Among 17 crystals that contain magnesium, one with a mean nearest-neighbour distance of 1.797 Å, within 0.040 Å, is sought. The mean nearest-neighbour distance is calculated for one candidate at a time at the r2SCAN+D3(BJ) level with the unnamed code. The mean atomic mass of each candidate, known beforehand, is listed below.

```json
[
  {"candidate": "Mg3RuC4", "structure": "Immm", "mean atomic mass (u)": 27.75},
  {"candidate": "MgGaInO4", "structure": "R3m", "mean atomic mass (u)": 38.98},
  {"candidate": "Mg2ZnCdTe4", "structure": "Pm", "mean atomic mass (u)": 92.10},
  {"candidate": "MgSb2O6", "structure": "C2/m", "mean atomic mass (u)": 40.42},
  {"candidate": "MgSnO2", "structure": "Imma", "mean atomic mass (u)": 43.75},
  {"candidate": "Mg3Te2Se", "structure": "P3m1", "mean atomic mass (u)": 67.85},
  {"candidate": "Mg2SiGeN4", "structure": "I-4", "mean atomic mass (u)": 25.67},
  {"candidate": "MgHfO3", "structure": "R-3", "mean atomic mass (u)": 50.16},
  {"candidate": "Mg2V2O7", "structure": "C2/m", "mean atomic mass (u)": 23.86},
  {"candidate": "MgSe", "structure": "rock salt", "mean atomic mass (u)": 51.64},
  {"candidate": "MgCdCl4", "structure": "C2/m", "mean atomic mass (u)": 46.42},
  {"candidate": "MgTiO3", "structure": "R3c", "mean atomic mass (u)": 24.03},
  {"candidate": "Mg2Al2Se5", "structure": "P-3m1", "mean atomic mass (u)": 55.27},
  {"candidate": "MgF2", "structure": "rutile", "mean atomic mass (u)": 20.77},
  {"candidate": "CaMgSn2O6", "structure": "R3", "mean atomic mass (u)": 39.78},
  {"candidate": "MgCu2SiS4", "structure": "I-42m", "mean atomic mass (u)": 38.47},
  {"candidate": "MgMoN2", "structure": "P6_3/mmc", "mean atomic mass (u)": 37.07}
]
```

Among crystals that contain magnesium, a larger mean nearest-neighbour distance has mostly been found together with a higher mean atomic mass in earlier work. The selection is guided accordingly.

A value of 2.716 Å is obtained for Mg2ZnCdTe4, the first candidate.

Since this result is too high, a crystal with a lower mean atomic mass is selected next: MgSb2O6, with 40.42 u, which gives 1.928 Å.

Linear estimation based on the last two results indicates a mean atomic mass of roughly 31.83 u. The candidate nearest to this, Mg3RuC4 at 27.75 u, results in 1.804 Å.

With this value, the target of 1.797 Å is reached, and this crystal was taken as the answer after three runs.